SiC (P6_3mc): in-plane stress against biaxial strain in the (0001) plane

Exercise: at which biaxial strain in the (0001) plane does the in-plane stress of SiC (P6_3mc) reach −5.81 GPa, within 0.50 GPa? We answer this with CHGNet 0.3.0 calculations in the chgnet package. Consider only -1.5, -0.75, +0.75 and +1.5 %, since runs at any other setting are not possible here.

The run at +0.75 % returns 2.20 GPa. With the value too high, the next setting is chosen on the side indicated by the fact that more stretching needs more tensile stress. This is −1.5 %, and the result is −5.88 GPa. Since this agrees with the target −5.81 GPa within the tolerance, the search stops here.